This memo tracks a search over 9 films with (11-20) faces. Target ionisation energy: 3.6 eV, within 0.1 eV. Runs use LDA in SIESTA, one crystal at a time. The input structures had already been relaxed using HSE06.

Earlier runs already give the band gap for all candidates. See the table.

```
candidate          crystal structure   film  band gap (eV)
ZnInAsSe(11-20)                  R3m  8.3 Å          1.326
MgSnPbSe3(11-20)                P3m1  8.3 Å          1.309
RbGaSbH(11-20)                  P3m1  4.4 Å          1.296
CuScO2(11-20)                   R-3m  9.6 Å          2.407
ZnHgS2(11-20)                    R3m  5.9 Å          1.753
BaMg2As2(11-20)                P-3m1  6.7 Å          0.594
Mg3N2(11-20)                    R-3c  8.1 Å          0.572
ZnInAsTe(11-20)                  R3m  8.6 Å          1.102
Zn2Cd2SeS3(11-20)                R3m  6.0 Å          1.995
```

In earlier results for films with (11-20) faces, band gap and ionisation energy mostly rise together. A larger band gap points to a higher ionisation energy. The next candidate is picked on that basis.

Start: Zn2Cd2SeS3(11-20), with an ionisation energy of 5.9 eV.

Too high, so we look for a smaller band gap. BaMg2As2(11-20) has 0.594 eV. It gives 3.7 eV.

This is the crystal that was looked for. The search ends after two runs.